We look among 17 crystals of three elements for one with a formation energy of -0.833 eV/atom, within 0.080 eV/atom. The formation energy is calculated for one candidate at a time, with r2SCAN in the unnamed code. Known values of mean nearest-neighbour distance from earlier calculations:

```
candidate  structure  mean nearest-neighbour distance (Å)
Ti2RuSi2      P4/mbm                                 2.45
InNi2Ag       P4/mmm                                 2.68
K4PI            R-3m                                 3.27
Mg7ZnSe8        Cmmm                                 2.71
Sc4AlN5         C2/m                                 2.18
Na2Ag7P3        C2/m                                 2.45
ZrTaN2          Pmma                                 2.24
AlGaRu2      Heusler                                 2.59
Si3GeO8         Immm                                 1.77
HgZnTe2          R3m                                 2.70
NbGaCl6          R-3                                 2.44
CdPbTe2       Pmc2_1                                 2.89
YSc2N3        I4/mmm                                 2.22
Ta3WMo2       P4/mmm                                 2.79
TaSiGe          I4mm                                 2.72
GaB5P6          P31m                                 2.00
TiNbAl4         Amm2                                 2.71
```

Earlier results for crystals of three elements show that a larger mean nearest-neighbour distance mostly goes with a higher formation energy. This guides the choice.

First, ZrTaN2: the formation energy is -1.512 eV/atom. Since the value is too low, we try AlGaRu2. Its mean nearest-neighbour distance of 2.59 Å is larger. The result is -0.521 eV/atom. Since the value is too high, we try Ti2RuSi2. Its mean nearest-neighbour distance of 2.45 Å is smaller. The result is -0.835 eV/atom. This crystal matches the target of -0.833 eV/atom. No further candidates are needed.